A value of the pressure is sought for which ZrTi3Nb2N6 (P3m1) has a volume per atom of 9.964 Å³, within 0.020 Å³. The volume per atom is calculated with r2SCAN using VASP. Only the settings 0, 4, 8 and 12 GPa can be used for runs.

The first run, at 0 GPa, gives 10.354 Å³.

The current value being too high, the next setting is taken on the side indicated by the fact that pressure lowers the volume per atom. At 4 GPa, 10.218 Å³ is found.

From a straight line through the two latest points, the target is expected at about 11.5 GPa. A run at 12 GPa, the nearest possible setting, gives 9.971 Å³.

The result agrees with the target, 9.964 Å³, to within the tolerance. The search is therefore stopped.